The question was at which strain along [001] under uniaxial stress the effective hole mass of NaSi (C2/c) reached 0.603 mₑ, within 0.005 mₑ. We answered it with PBE calculations in GPAW 26.7.0. Before these calculations, the structures were relaxed with PBEsol. The answer had to come from runs at -2, -1, 0, +1 and +2 %. Those were the only settings allowed.

At +2 %, the first run gave 0.587 mₑ.

The first run had used the setting at one end of the range. Its result was too low. Only settings on one side were left. The next was +1 %. It gave 0.606 mₑ. The result was close enough to the target of 0.603 mₑ. The search ended after two runs.